We determine the share of Si replaced by Ge at which the volume per atom of Si5C3 (P-43m) reaches 14.50 Å³ within 0.10 Å³, using PET-OMat-S calculations in UPET. Calculations are available only at the following settings: 0, 40, 60, 80 and 100 %.

An initial run at 60 % gives 14.00 Å³.
This is below the target. A second run at 40 % establishes the direction and gives 13.55 Å³.
From a straight line through the last two runs, the target lies at about 82 %. The run at 80 %, the closest available setting, gives 14.47 Å³.
As this is within tolerance of the target value, no further runs are needed.